At which biaxial strain in the (001) plane does the volume per atom of Ba2TiSnO6 (P4/mmm) reach 13.14 Å³, within 0.03 Å³? Calculations with PET-OMAD-S in UPET 0.3.1 answer this. Runs are possible only at the following settings: -3, -2, -1 and 0 %.

A first run at 0 % yields 13.30 Å³.
The value so far is too high. Since stretching a crystal usually gives it more volume, the next run uses -2 %, which gives 12.96 Å³.
By a straight line through the last two runs, the target lies near -0.9 %. At -1 %, the nearest available setting, the result is 13.13 Å³.
This meets the target within the tolerance. The search ends after three runs.